The aim was to identify, among 13 crystals of space group P31m, a crystal whose effective hole mass is 0.51 mₑ to within 0.06 mₑ, with each candidate calculated in turn by PBE in GPAW 26.7.0.

For each candidate, the table below gives the band gap obtained in earlier calculations.

<table>
<tr><th>candidate</th><th>band gap (eV)</th></tr>
<tr><td>Mg2Zn3SnSe3S3</td><td>0.8</td></tr>
<tr><td>Cd6Te2SeS3</td><td>0.3</td></tr>
<tr><td>Si6GeC5</td><td>1.5</td></tr>
<tr><td>Si5GeC6</td><td>2.4</td></tr>
<tr><td>Mg5ZnO6</td><td>3.0</td></tr>
<tr><td>LuY3Al2O9</td><td>3.8</td></tr>
<tr><td>Al2GaB3P3N3</td><td>1.0</td></tr>
<tr><td>Cd6Te5Se</td><td>0.5</td></tr>
<tr><td>Na2SO</td><td>1.1</td></tr>
<tr><td>Mg3Cd3Te5S</td><td>1.3</td></tr>
<tr><td>Cs4Cu6Te5</td><td>1.9</td></tr>
<tr><td>Pb6Te3SeS2</td><td>1.0</td></tr>
<tr><td>MgZn5O6</td><td>1.1</td></tr>
</table>

The choice among the candidates is guided by earlier results for crystals of space group P31m, in which a larger band gap mostly came with a larger effective hole mass.

The first candidate is Mg3Cd3Te5S, with a calculated effective hole mass of 0.30 mₑ. The value lies below the target, and the next candidate, Si6GeC5, has a larger band gap of 1.5 eV. It yields 0.53 mₑ. The search therefore ends with this crystal, which is the one that was sought.